**Selecting crystals that contain tantalum by their density of states near the Fermi level**

We sought the crystal among 14 crystals that contain tantalum whose density of states near the Fermi level is 1.179 states/eV per atom, within 0.040 states/eV per atom. The density of states near the Fermi level was calculated for one candidate at a time with r2SCAN in VASP.

Earlier calculations provide the mean nearest-neighbour distance for every candidate. These values are given in the following table.

| candidate | structure | mean nearest-neighbour distance (Å) |
|---|---|---|
| Ti4TaC5 | R-3m | 2.1741 |
| TaNbMo2P4 | Pmm2 | 2.4857 |
| TaNb2C3 | I4/mmm | 2.2233 |
| Ta4VC5 | C2/m | 2.1638 |
| TaAlW5Mo | R3m | 2.7165 |
| Ta3Al | P6_3/mmc | 2.8836 |
| TaVRu2 | P4/mmm | 2.6151 |
| Ta2PtW | P4/mmm | 2.7923 |
| Ta3As5 | P4/mmm | 2.7761 |
| TaIr3 | Cu3Au type | 2.7612 |
| Ti3TaSi2Ge2 | Pmmm | 2.6031 |
| TiTaVGe3 | Imm2 | 2.5393 |
| TaAg3 | Cu3Au type | 2.9221 |
| TaRu3W4 | P4/mmm | 2.7191 |

Among crystals that contain tantalum, a larger mean nearest-neighbour distance mostly goes with a higher density of states near the Fermi level, according to earlier results. We use this to guide the search.

The first candidate was Ti3TaSi2Ge2, with a density of states near the Fermi level of 0.531 states/eV per atom.

The value was too low. The next candidate, TaAg3, has a larger mean nearest-neighbour distance of 2.9221 Å, and it gave 1.711 states/eV per atom.

The last two results define a straight line that reaches the target at a mean nearest-neighbour distance of about 2.7783 Å. The nearest remaining candidate, Ta3As5 with 2.7761 Å, gave 0.684 states/eV per atom.

From the last two results, a linear estimate puts the target at a mean nearest-neighbour distance of roughly 2.8465 Å. Among those left, Ta3Al is nearest with 2.8836 Å. It yielded 1.206 states/eV per atom.

It is therefore the crystal that was looked for. The search required four runs.